Finding the strain along [0001] under uniaxial stress that gives AlB2P3 (P3m1) the wanted uniaxial stress

We want to find the strain along [0001] under uniaxial stress at which AlB2P3 (P3m1) has a uniaxial stress of 1.659 GPa, within 0.300 GPa. The runs are done with PBE in VASP. Keep in mind that calculations are available only at -1, -0.5, +0.5 and +1 %, so the answer has to be one of these settings.

At −0.5 %, the first calculation yields −1.498 GPa. So far the result is too low. Recall that more stretching needs more tensile stress. Following that, we try +0.5 % next and obtain 1.487 GPa. The run at +0.5 % gives 1.487 GPa and meets the target of 1.659 GPa, after two runs.